# SiC (P6_3mc): setting the mean nearest-neighbour distance by biaxial strain in the (11-20) plane

The task is to find the biaxial strain in the (11-20) plane at which the mean nearest-neighbour distance of SiC (P6_3mc) reaches 1.911 Å, within 0.001 Å. We answer this with PBE calculations in GPAW. The settings we are able to run are -1, 0, +1 and +2 %, and no others.

Our starting point is 0 %, with a result of 1.898 Å. It helps to remember that stretching a crystal usually moves its atoms apart. Our value is too low, so +1 % is the next setting on the right side, and it gives 1.905 Å.

A linear estimate from the last two runs points to about +1.9 %. We take +2 %, the closest available setting, and get 1.911 Å. That falls within the tolerance, so the search is finished.